The question is what biaxial strain in the (010) plane brings the band gap of Mg2ZnO3 (Immm) to 2.74 eV, give or take 0.02 eV. It is settled by PBE+D3 calculations in GPAW 26.7.0. Before these calculations, each structure was relaxed using PBE. No setting other than -2, -1, 0, +1 and +2 % can be run.

The search begins at 0 %, which gives 2.70 eV. That is too low, and one run does not show which way to go. A second run at +2 % gives 2.49 eV.

Wrong direction. The next run is at −2 %, on the other side, and gives 2.89 eV. The results at −2 % and 0 % bracket the target. At −1 %, between them, the value is 2.82 eV. No setting meets the tolerance. The target of 2.74 eV lies between the results for −1 % and 0 %, which are neighbouring settings, but neither is close enough. The nearer is 0 %, at 2.70 eV. A straight line between the two results reaches 2.74 eV at about −0.3 %.